### Screening crystals of three elements for a target mean nearest-neighbour distance

The aim was to identify, among 12 crystals of three elements, a crystal whose mean nearest-neighbour distance is 2.4124 Å to within 0.0400 Å, with each candidate calculated in turn by PBE in Quantum ESPRESSO.

The table below gives the known mean atomic mass for all candidates.

| candidate | structure | mean atomic mass (u) |
|---|---|---|
| Rb3NbSe4 | I-42m | 83.1 |
| MnBC | P-6m2 | 25.9 |
| Co2NiIr | R-3m | 92.2 |
| MgZrO3 | cubic perovskite | 32.7 |
| BaReO3 | cubic perovskite | 74.3 |
| WPb2O5 | Pnma | 84.8 |
| MgBeO2 | Cm | 16.3 |
| Cd3Se2S | Cc | 87.9 |
| VAlO4 | P6_3mc | 23.7 |
| CdRh2Ge3 | Fmm2 | 89.4 |
| RbSe4I | F-43m | 88.0 |
| Zr3VN | Cmcm | 67.7 |

In earlier results for crystals of three elements, crystals with a higher mean atomic mass mostly had a larger mean nearest-neighbour distance as well, which guides the selection here.

Calculated first, MgZrO3 has a mean nearest-neighbour distance of 2.2231 Å. Since the result falls short of the target, we moved to a higher mean atomic mass and calculated Zr3VN (67.7 u), obtaining 2.3952 Å. As this value agrees with 2.4124 Å within the tolerance, this is the crystal sought, and the search ends here.